The question was which of 11 crystals of space group Fm-3m had a mean nearest-neighbour distance of 1.78 Å, within 0.03 Å. We calculated the mean nearest-neighbour distance one candidate at a time, with PET-OMat-S in UPET.

We already had the mean atomic mass of all candidates. Here it is.

| candidate | mean atomic mass (u) |
|---|---|
| BaSrTi2O6 | 41.67 |
| Ti2SnPbO6 | 51.76 |
| ScB12 | 13.44 |
| CaTi2GeO6 | 30.44 |
| La2TiBiO6 | 63.07 |
| K2PtI6 | 114.96 |
| Gd2TiCoO6 | 51.73 |
| Sr2VCrO6 | 37.42 |
| Ti3Ta | 81.14 |
| La2MnNiO6 | 48.74 |
| Ta8Si7C | 103.51 |

For crystals of space group Fm-3m, earlier data linked mean atomic mass and mean nearest-neighbour distance. A higher mean atomic mass mostly came with a larger mean nearest-neighbour distance. That guided which candidate we tried. We started with Ta8Si7C. It gave 2.43 Å. That was too high. So a crystal with a lower mean atomic mass came next: La2MnNiO6, with 48.74 u. It gave 2.08 Å. This was too high. We picked CaTi2GeO6, with a lower mean atomic mass of 30.44 u. The result was 2.11 Å. The result for CaTi2GeO6 moved away from the target. This went against the rule of thumb. So mean atomic mass was not all that counted. The search went on. Since the result is too high, the next candidate has a lower mean atomic mass. For ScB12 (13.44 u), we obtain 1.77 Å. That result lay within the tolerance. This was the crystal looked for, found after four runs.